We want to find the biaxial strain in the (0001) plane at which the density of WMoSe3S (P3m1) comes to 8.31 g/cm³, to within 0.04 g/cm³, and use GFN1-xTB calculations in tblite for this purpose. We cannot choose the setting freely, because runs are possible only at -3, -1.5, 0, +1.5 and +3 %.

The search begins at 0 %, where the value is 8.09 g/cm³. As stretching a crystal usually lowers its density, and the present value is too low, the search moves towards -3 %. With this setting we obtain 8.52 g/cm³. A straight line through the last two runs reaches the target at about -1.5 %. The nearest setting available is -1.5 %, which gives 8.30 g/cm³. This is within the tolerance of the target, so the search ends here.